To establish the share of Ge replaced by Zr at which the formation energy of SiGeO4 (P2) equaled -2.9041 eV/atom to within 0.0300 eV/atom, a series of MACE-MPA-0+D3(BJ) calculations was run in MACE. Only the settings 0, 33.3, 66.7 and 100 % were available for the calculations.

The first run, at 100 %, gave -3.0790 eV/atom. Since the opening run at an outermost setting fell short of the target, the search continued on the one remaining side, with 33.3 %, which yielded -2.6284 eV/atom.

A linear estimate based on the last two runs gave about 74 %, and the next calculation was made at the nearest setting, 66.7 %. It gave -2.8938 eV/atom. The target of -2.9041 eV/atom was thus met within the tolerance, and no further runs were made.

The following table records every run described above, in chronological order.

| share replaced (%) | formation energy (eV/atom) |
|---|---|
| 100 | -3.0790 |
| 33.3 | -2.6284 |
| 66.7 | -2.8938 |